Which of 9 crystals that contain lithium reaches a band gap of 1.068 eV, within 0.100 eV? To answer this, the band gap is calculated with AM05 in Quantum ESPRESSO, one candidate after another.

Already known for each candidate is the mean atomic mass, which the following table lists.

```
candidate          structure  mean atomic mass (u)
LiInSe                P4/mmm                    67
LiN3                    R-3m                    12
CaLiP                  P-62m                    26
LiBiO3                  R-3c                    53
LiNbO3      cubic perovskite                    30
KLiBi2O6                 R32                    56
LiZnP           half-Heusler                    34
Li2InSn              Heusler                    62
Cs2LiInCl6             Fm-3m                    60
```

Among crystals that contain lithium, a higher mean atomic mass has mostly gone together with a smaller band gap in earlier results, which provides a guide for the search.

Starting with LiInSe, the calculation gives a band gap of 0.000 eV.

Since this is too low, a crystal with a lower mean atomic mass is taken next: LiBiO3, with a mean atomic mass of 53 u, which gives 0.658 eV.

With the value too low, the next choice is LiZnP, which has a lower mean atomic mass of 34 u and gives 1.202 eV.

Across the three runs carried out, no crystal met the requirement. The guiding rule and the values already obtained indicate that the desired mean atomic mass should lie between 34 u and 53 u, and because none of the untried candidates falls inside these bounds, the search was brought to an end. The nearest value was found for LiZnP, namely 1.202 eV.